Using PBE in GPAW 26.7.0, we search for the thickness of a film with (11-20) faces at which the minimum direct gap of MgCdTe2 (R3m) equals 1.892 eV to within 0.006 eV. We should keep in mind that runs are possible only at 7, 9.3, 11.6 and 13.9 Å.

We begin at 13.9 Å, where the calculation yields 1.677 eV. The first run was made at one end of the range of settings, and its value came out too low. Only settings on one side of it are left to try, so we turn next to 11.6 Å, which gives 1.740 eV. Since the last step helped but did not reach the target, we go further, to 7 Å, where the calculation gives 1.893 eV. Since this is within the tolerance of the target, the search ends at this point.